Finding the right strain along [11-20] under uniaxial stress for a chosen mean nearest-neighbour distance in YB2 (P6/mmm)

Calculations with PBEsol, run in GPAW 26.7.0, are used here to find the strain along [11-20] under uniaxial stress that brings the mean nearest-neighbour distance of YB2 (P6/mmm) to 2.1407 Å within 0.0020 Å. Not every setting is open to calculation. Runs can be carried out at -3, -2, -1 and 0 % only.

The search opens at 0 %, with a result of 2.1546 Å.

The result so far is too high, and physics points the way: stretching a crystal usually moves its atoms apart. Moving accordingly to −2 % gives 2.1292 Å.

Going by a straight line through the last two runs, the target should be near −1.1 %. The nearest setting, −1 %, produces 2.1417 Å.

This lands close enough to the target of 2.1407 Å, and the search stops there.